### Finding a crystal with a set effective hole mass among crystals of four elements

This search runs through 14 crystals of four elements one by one. It stops at an effective hole mass of 1.41 mₑ, within 0.06 mₑ. All calculations use r2SCAN+rVV10 in VASP. All crystal structures come from an earlier relaxation with r2SCAN.

Known values of the band gap, from earlier calculations, are as follows:

| candidate | structure | band gap (eV) |
|---|---|---|
| ZrHfSnO6 | P3m1 | 3.2 |
| Ti3SnPb2O9 | P4/mmm | 1.6 |
| K2VAgS4 | Fddd | 1.5 |
| ZnGa4CdSe8 | C2 | 1.9 |
| ZrSiGe2O6 | Amm2 | 2.9 |
| TaAl2PO8 | P2 | 4.1 |
| Ga2CuAuS4 | I-4 | 0.8 |
| Al2In6AsP7 | P3m1 | 1.4 |
| SrCaHf2O6 | I-42m | 4.8 |
| K2NbAgS4 | Fddd | 2.4 |
| K2TaAgS4 | Fddd | 2.8 |
| ZrSiPb2O6 | Amm2 | 2.7 |
| Al5GaAs3P3 | P3m1 | 1.6 |
| NaZr2BiO6 | R3 | 3.7 |

The choice is guided by earlier results for crystals of four elements. There, a larger band gap usually means a larger effective hole mass.

K2VAgS4 is calculated first. It gives 1.23 mₑ. This undershoots. The search turns to Ti3SnPb2O9, whose band gap is larger at 1.6 eV. The result is 0.47 mₑ. The result for Ti3SnPb2O9 moved away from the target. This goes against the rule of thumb. The band gap alone does not decide the outcome. To bring the value up, the next candidate needs a larger band gap. That is K2TaAgS4, with 2.8 eV, which gives 1.38 mₑ. This is the crystal sought. The search ends after three runs.